Which of 12 crystals that contain oxygen has an elastic constant C44 of 29 GPa, within 4 GPa? The elastic constant C44 is calculated with PBE in VASP, one candidate at a time.

Each candidate's volume per atom, known from earlier calculations, is shown in the table.

| candidate | structure | volume per atom (Å³) |
|---|---|---|
| ZrGe2SnO6 | P4/mmm | 13.71 |
| ZrHfGeO6 | P3m1 | 10.53 |
| BaZr2PbO6 | P4/mmm | 14.94 |
| SrTi2SnO6 | Fm-3m | 12.27 |
| Li2TaPO6 | P4/m | 9.71 |
| SnPbO3 | cubic perovskite | 14.05 |
| Ga2CO | P3m1 | 12.83 |
| Ba2ZnHgO4 | P4/mmm | 19.34 |
| YPbPO | P4/mmm | 20.98 |
| Ag6MoSiO8 | R3 | 15.81 |
| CsAu3O2 | P-3m1 | 28.93 |
| BaSc2B2O7 | R32 | 18.08 |

The choice is guided by earlier results for crystals that contain oxygen: where the volume per atom is larger, the elastic constant C44 is mostly lower.

A first calculation, for CsAu3O2, returns 2 GPa. That is too low, so a crystal with a smaller volume per atom is next: YPbPO, whose volume per atom is 20.98 Å³. It gives 30 GPa. This crystal is the one sought, matching 29 GPa. The search ends after two runs.